The question was which of 12 crystals of four elements had a Young's modulus of 102.9 GPa, within 9.0 GPa. The Young's modulus was calculated with MACE-MPA-0 in MACE, one candidate at a time.

For each candidate, the volume per atom was available from previous calculations, as the table shows.

```json
[
  {"candidate": "NbInPb2O6", "structure": "Amm2", "volume per atom (Å³)": 15.2},
  {"candidate": "LiNi3Cu3Ge", "structure": "Amm2", "volume per atom (Å³)": 11.7},
  {"candidate": "ZrHf3PC3", "structure": "Pmmm", "volume per atom (Å³)": 14.0},
  {"candidate": "SrSc2NbO6", "structure": "Pmc2_1", "volume per atom (Å³)": 12.3},
  {"candidate": "ZnAu2Sn2Pb", "structure": "R3m", "volume per atom (Å³)": 25.2},
  {"candidate": "YTaGe2O8", "structure": "I-4m2", "volume per atom (Å³)": 12.3},
  {"candidate": "AlGa3Sb3As", "structure": "P3m1", "volume per atom (Å³)": 28.4},
  {"candidate": "Al3Ga2As3P2", "structure": "R3m", "volume per atom (Å³)": 22.4},
  {"candidate": "Mg2Mn4SeS5", "structure": "P3m1", "volume per atom (Å³)": 23.5},
  {"candidate": "Nb2RuWO8", "structure": "P-1", "volume per atom (Å³)": 11.0},
  {"candidate": "Mn2CoCuSb2", "structure": "P-4m2", "volume per atom (Å³)": 17.7},
  {"candidate": "HfTiTa2Si8", "structure": "Cm", "volume per atom (Å³)": 14.9}
]
```

Among crystals of four elements, a larger volume per atom had mostly gone with a lower Young's modulus in earlier results. The choice of candidates followed this trend. A first calculation, for HfTiTa2Si8, gave a Young's modulus of 267.0 GPa. As the value was above the target, ZnAu2Sn2Pb was calculated next, having a larger volume per atom, 25.2 Å³. It gave 26.2 GPa. By a linear estimate through the last two results, the target lay at a volume per atom of about 21.9 Å³. Of those not yet calculated, Al3Ga2As3P2, at 22.4 Å³, came closest. It gave 99.3 GPa. The crystal examined last was accordingly the one being looked for.